To find which of 9 films that contain silicon reaches a net spin moment per atom of 0.77 μB within 0.01 μB, the candidates are calculated one by one with LDA in GPAW 26.7.0. The crystal structures had been relaxed beforehand with PBEsol.

Listed in the following table is the density of states near the Fermi level of each candidate, as obtained in earlier calculations.

```json
[
  {"candidate": "VCo2Si3(111)", "crystal structure": "–", "film": "12 Å, V at the surface", "DOS within 0.2 eV of the Fermi level (states/eV per atom)": 0.45},
  {"candidate": "CoRuSi2(100)", "crystal structure": "P2_1", "film": "9.1 Å", "DOS within 0.2 eV of the Fermi level (states/eV per atom)": 0.49},
  {"candidate": "Ta2NbV2Si2Ge2(001)", "crystal structure": "–", "film": "13 Å, V at the surface", "DOS within 0.2 eV of the Fermi level (states/eV per atom)": 0.99},
  {"candidate": "V2W5Si5Ge3(100)", "crystal structure": "–", "film": "8 Å, V at the surface", "DOS within 0.2 eV of the Fermi level (states/eV per atom)": 0.75},
  {"candidate": "VSi2(0001)", "crystal structure": "–", "film": "10 Å, V at the surface", "DOS within 0.2 eV of the Fermi level (states/eV per atom)": 0.82},
  {"candidate": "VPtSi(110)", "crystal structure": "half-Heusler", "film": "10.2 Å", "DOS within 0.2 eV of the Fermi level (states/eV per atom)": 0.84},
  {"candidate": "Co4SiGe(010)", "crystal structure": "P2_1/m", "film": "3.7 Å", "DOS within 0.2 eV of the Fermi level (states/eV per atom)": 1.31},
  {"candidate": "TiVSiGe(100)", "crystal structure": "–", "film": "7 Å, V at the surface", "DOS within 0.2 eV of the Fermi level (states/eV per atom)": 0.85},
  {"candidate": "TiVSi2(100)", "crystal structure": "–", "film": "7 Å, V at the surface", "DOS within 0.2 eV of the Fermi level (states/eV per atom)": 0.92}
]
```

Within films that contain silicon, earlier results show that the net spin moment per atom is mostly larger where the density of states near the Fermi level is higher. This tendency guides the selection.

Starting with V2W5Si5Ge3(100), the calculation gives 0.10 μB.

Too low a result points to a higher density of states near the Fermi level, and Co4SiGe(010), at 1.31 states/eV per atom, is calculated next, yielding 0.78 μB.

With this result inside the tolerance, the search among crystals ends after two runs.